Our question is at what strain along [0001] under uniaxial stress the volume per atom of LiAlO2 (R-3m) reaches 7.944 Å³, allowing a tolerance of 0.020 Å³. To answer it, we run calculations with PBEsol in VASP 6.6.1. Only -4.5, -3, -1.5 and 0 % are available as settings for the runs, and any answer must be chosen from among them.

To get started, we calculate at 0 % and obtain 8.046 Å³. Because the current value is too high, we need to push it the other way. Here a basic physical fact helps: stretching a crystal usually gives it more volume. Following it, we choose -1.5 % and obtain 7.942 Å³. The result lies within the tolerance, which means the search is finished. Reaching 7.944 Å³ took two runs. For a more precise answer, interpolation between the runs puts exactly 7.944 Å³ at about -1.47 %.